Among 13 crystals of space group C2/m, which reaches a mean nearest-neighbour distance of 2.155 Å to within 0.020 Å? MACE 0.3.16 calculations with MACE-MPA-0, one candidate at a time, will tell. The mean atomic mass of each candidate is already known:

| candidate | mean atomic mass (u) |
|---|---|
| Ge | 72.6 |
| Mg2P2O7 | 20.2 |
| HfNbO4 | 55.9 |
| LiTaO3 | 47.2 |
| SrCa2Te3 | 91.8 |
| Sr4CoCuN4 | 52.9 |
| Ti3Al2Co2 | 45.1 |
| Zr4Ti3N7 | 43.3 |
| LuYO3 | 62.4 |
| TiTa3C4 | 79.8 |
| Co2Pd | 74.8 |
| Ga3AlN4 | 36.5 |
| Li4MgPbO4 | 32.3 |

The mean atomic mass serves as a guide here, since earlier results for crystals of space group C2/m show that a higher mean atomic mass mostly comes with a larger mean nearest-neighbour distance.

The first candidate is Ti3Al2Co2, with a mean nearest-neighbour distance of 2.510 Å. Too high, so next comes a crystal with a lower mean atomic mass: Mg2P2O7, at 20.2 u. It gives 1.635 Å. The linear estimate is a mean atomic mass of about 35.0 u. Of the remaining candidates, Ga3AlN4 comes closest with 36.5 u, and it gives 2.090 Å. A straight line through the last two results gives a target mean atomic mass of about 38.8 u. Zr4Ti3N7, at 43.3 u, is the closest one left and yields 2.185 Å. Outcome after four runs: no hit. The expected range for the mean atomic mass is 36.5 u to 43.3 u, and no candidate left untried lies in it. The value for Zr4Ti3N7 came closest, at 2.185 Å.